# Identifying a crystal with a chosen Fermi velocity among crystals of space group P4/mmm that contain tellurium

The Fermi velocity is to be calculated, candidate by candidate, for 10 crystals of space group P4/mmm that contain tellurium until one matches 3.2 ×10⁵ m/s within 0.3 ×10⁵ m/s. All runs use r2SCAN in VASP 6.6.1. Earlier calculations give the mean nearest-neighbour distance of each candidate:

```
candidate  mean nearest-neighbour distance (Å)
MnCrTe2                                  2.898
HgPtTeSe                                 2.807
NaBiTe2                                  3.106
TeSe3                                    2.890
Pt2TeSe                                  2.696
HgCdTe2                                  3.035
Cd2TeS                                   2.895
In2TeS                                   2.979
PtPbTeSe                                 2.885
AlSnTe2                                  3.051
```

Earlier results for crystals of space group P4/mmm that contain tellurium show that a larger mean nearest-neighbour distance mostly goes with a lower Fermi velocity, which guides the choice of candidates.

For AlSnTe2, the first candidate, the Fermi velocity comes out as 6.4 ×10⁵ m/s. This is too high, so a crystal with a larger mean nearest-neighbour distance follows: NaBiTe2, with 3.106 Å. It gives 3.3 ×10⁵ m/s. NaBiTe2 meets the target with 3.3 ×10⁵ m/s, after two runs.